For Si3N4 (P6_3/m), the task is to locate the share of Si replaced by Ge that gives a density of 5.1 g/cm³, with a tolerance of 0.1 g/cm³. The runs are done with PET-OMat-S in UPET. Runs exist for 0, 16.7, 50, 83.3 and 100 % and for no other settings, so the question has to be answered on this grid.

The search begins at 0 %, where the value is 3.1 g/cm³. Since the first run, made at the end of the range, gave a value that was too low, every setting that could raise it lies on the same side. We take 16.7 % next and find 3.5 g/cm³. The linear estimate from the last two runs is about 84 %. The nearest available setting is 83.3 %, and there the value is 4.8 g/cm³. A straight line through the last two runs reaches the target at about 99 %. The nearest setting available is 100 %, which gives 5.1 g/cm³. With this value inside the tolerance, the search is complete after four runs.